## Screening of crystals of space group Pmm2 by transverse speed of sound

Among 16 crystals of space group Pmm2, a crystal with a transverse speed of sound of 2.40 km/s is sought, within a tolerance of 0.08 km/s. Each candidate is calculated in turn, with PET-OMAD-S in UPET 0.3.1. Earlier calculations provide the mean nearest-neighbour distance for every candidate, as given in the following table.

| candidate | mean nearest-neighbour distance (Å) |
|---|---|
| YHf2Nb | 3.024 |
| Au6GeSn | 2.869 |
| SiSnPbC | 2.359 |
| ZrTa3Si4 | 2.639 |
| TaNbSiGe | 2.629 |
| VWGe2 | 2.541 |
| Ti2WMoCN | 2.037 |
| InB3Sb4 | 2.343 |
| AlTlAsP | 2.466 |
| PdPtS2 | 2.305 |
| AlGaSbN | 2.136 |
| Mg2ZnCdHg2Te6 | 2.762 |
| CuAg2Sn | 2.812 |
| Ta3VW2N6 | 2.158 |
| PtRuW2 | 2.720 |
| MgZn5Te6 | 2.642 |

Among crystals of space group Pmm2, a larger mean nearest-neighbour distance has in earlier results mostly gone with a lower transverse speed of sound, and the selection is made accordingly. For Ta3VW2N6, the first candidate, the calculation gave 3.71 km/s. The value lies above the target. The next calculation was for MgZn5Te6, which has a larger mean nearest-neighbour distance (2.642 Å), and the result was 1.95 km/s. The straight line through the two latest results met the target at a mean nearest-neighbour distance of about 2.518 Å, and VWGe2, at 2.541 Å, was the nearest candidate left. It gave 2.61 km/s. A linear estimate from the last two results placed the target at a mean nearest-neighbour distance of about 2.573 Å. The nearest candidate left was TaNbSiGe (2.629 Å), which gave 2.39 km/s. The result matches the target of 2.40 km/s, so this is the crystal that was looked for. The search took four runs.